The aim is to find the pressure that brings the lattice parameter a of H5C9SClO (P-1) to 3.4792 Å within 0.0300 Å, using PET-MAD-S 1.6+D3(BJ) calculations performed in UPET. The available runs are restricted to the settings 0, 2, 4 and 8 GPa.

At 0 GPa, the first run yields 3.8529 Å.

The last value was too high. Because pressure usually shortens the lattice parameters, the search continued at 4 GPa, where the value is 3.4843 Å.

The result agrees with the target of 3.4792 Å within the tolerance, so no further run is needed.